# Locating a crystal with a given bulk modulus among crystals that contain boron

Among 11 crystals that contain boron, we look for one with a bulk modulus of 256 GPa, within 6 GPa. Each candidate is calculated in turn, using PET-OMAD-S in UPET.

Earlier calculations give the following values of formation energy for the candidates.

| candidate | structure | formation energy (eV/atom) |
|---|---|---|
| AlB3P4 | P-43m | −0.22 |
| Al2BSb2As | P3m1 | 0.06 |
| AlB5Sb3N3 | Pm | 0.16 |
| ScZr3B2C4 | Amm2 | −0.71 |
| ZrTa2B6 | R-3m | −0.86 |
| B2PN | P3m1 | −0.35 |
| HfB | rock salt | −0.43 |
| LaYRu6B4 | P6/mmm | −0.42 |
| Mg3ScB8 | P6/mmm | −0.32 |
| Ga7BP8 | Pm | −0.35 |
| In3BSb4 | P-43m | 0.15 |

In earlier results for crystals that contain boron, candidates with a higher formation energy have mostly had a lower bulk modulus, which points the search in a useful direction. We calculate LaYRu6B4 first and obtain 217 GPa. Too low. The next candidate, ScZr3B2C4, has a lower formation energy (−0.71 eV/atom) and gives 175 GPa. This is a step in the wrong direction: ScZr3B2C4 departs from the target despite the rule of thumb. So the formation energy does not decide everything, and we carry on. To bring the value up, we pick ZrTa2B6, whose formation energy of −0.86 eV/atom is lower. This yields 258 GPa. That matches 256 GPa within the tolerance, so this crystal is the one sought, found after three runs.